This section seeks the pressure that brings the lattice parameter a of NaLaSn2O6 (Fm-3m) to 8.06 Å within 0.01 Å, using a series of PBE calculations in VASP. The set of settings at which calculations were possible is limited to 0, 2.5, 5 and 10 GPa.

At 10 GPa, the initial run yields 7.99 Å. The search has so far produced a value that is too low. As pressure usually shortens the lattice parameters, the next run is made at 5 GPa, which returns 8.06 Å. The target is thus reached within the tolerance, and the search ends here.